We search 15 crystals that contain zirconium for one with an elastic constant C33 of 481 GPa, within 10 GPa, and calculate the elastic constant C33 with PET-OMat-S in UPET for one candidate at a time. The candidates and their formation energies, known from earlier calculations, appear in the table.

```
candidate          formation energy (eV/atom)
ZrHfN2 (I4_1/amd)                       -1.82
ZrNb2Mo3N6 (P3m1)                       -0.70
LiZrTa (P6_3/mmc)                        0.31
Zr3HfN4 (P4/mmm)                        -1.81
ZrHf4NbN6 (P3m1)                        -1.68
ZrTaC2 (P-3m1)                          -0.79
ZrTa2Nb2N5 (R3m)                        -1.10
Zr5HfN6 (P-6m2)                         -1.77
Zr2VCN2 (P3m1)                          -1.28
ZrTi3B8 (P6/mmm)                        -1.00
LiZrSiP (P4/nmm)                        -0.87
ZrV2Co2 (I4/mmm)                         0.04
ZrSi7C8 (P3m1)                          -0.14
Zr2Ta2VN5 (P-6m2)                       -1.25
Zr2FeAu3 (R-3m)                         -0.16
```

The choice follows a trend from earlier results for crystals that contain zirconium: where the formation energy is higher, the elastic constant C33 is mostly lower.

For ZrV2Co2, the first candidate, we get 205 GPa.

The result is too low, so we move to a crystal with a lower formation energy: Zr2VCN2, with -1.28 eV/atom. It gives 416 GPa.

By linear estimate from the last two results, the target lies near a formation energy of -1.69 eV/atom. The closest remaining candidate, ZrHf4NbN6 at -1.68 eV/atom, gives 377 GPa.

For ZrHf4NbN6, the value moves the wrong way despite its formation energy. So formation energy is not the only factor, and the search continues. To bring the value up, we take ZrHfN2, a crystal with a lower formation energy of -1.82 eV/atom. The result is 502 GPa.

The linear estimate through the last two points is a formation energy of -1.80 eV/atom. The nearest candidate still open is Zr3HfN4, with -1.81 eV/atom. The result is 496 GPa.

Too high. We therefore turn to Zr5HfN6, whose formation energy is higher at -1.77 eV/atom, and obtain 472 GPa.

This is the crystal in question, and the search ends after six runs.